**The Grüneisen parameter of crystals that contain palladium and the search for a target value**

We searched 11 crystals that contain palladium for one with a Grüneisen parameter of 1.99, within 0.05. Each candidate was calculated in turn with PBEsol in VASP 6.6.1. Earlier calculations provide the bulk modulus for all candidates. The table lists them.

\begin{tabular}{lr}
\hline
candidate & bulk modulus (GPa) \\
\hline
MgPd3 (Cu3Au type) & 152.5 \\
HfAlPd2 (Heusler) & 174.2 \\
PdIr3 (Cu3Au type) & 339.0 \\
PdO (P4\_2/mmc) & 183.5 \\
PdS (P4\_2/mmc) & 115.5 \\
Cs3RbPd2C4 (Cm) & 33.2 \\
Pd3Pt (Cu3Au type) & 227.2 \\
MgPdSb (half-Heusler) & 90.4 \\
HfPdSi (half-Heusler) & 160.2 \\
Mg4AgPd3Sb4 (P-43m) & 83.0 \\
Al3Pd5 (Cmmm) & 180.6 \\
\hline
\end{tabular}

Among crystals that contain palladium, a higher bulk modulus mostly goes with a larger Grüneisen parameter, according to earlier results. This trend guided the search.

The first candidate is Cs3RbPd2C4. Its Grüneisen parameter is 1.20. To raise the result, we chose MgPd3, whose bulk modulus is higher (152.5 GPa). This gives 2.02. Its value matches 1.99 within the tolerance, so this crystal is the one we looked for.